## Which shear strain between [010] and [001] brings the band gap of GeSnS4 (P2/m) to a set value

We look for the shear strain between [010] and [001] that brings the band gap of GeSnS4 (P2/m) to 0.499 eV, allowing a deviation of 0.010 eV. The runs are LDA calculations carried out in CP2K 2026.2. Calculations are available only at 0, +2.25, +4.5 and +6.75 %, so the answer has to be chosen from among these settings.

We begin at 0 % and obtain 0.567 eV.

We started at one end of the available settings, and the value there is too high. Only the settings on the opposite side can help, so the next run uses +2.25 % and yields 0.502 eV.

This meets the target of 0.499 eV within the tolerance, which ends the search.